The question considered here is the biaxial strain in the (001) plane at which BaTe2 (I4/mcm) attains a mean nearest-neighbour distance of 3.056 Å, with a tolerance of 0.001 Å. Calculations with PET-OMAD-S, carried out in UPET, are used to answer it. Calculations are available only at -1, 0, +1 and +2 %.

The search begins at +2 %, where the result is 3.061 Å.

Stretching a crystal usually moves its atoms apart, as is known. As the value so far is too high, the search continues with +1 %, which produces 3.056 Å. The value is thus close enough to the target of 3.056 Å, and the search concludes.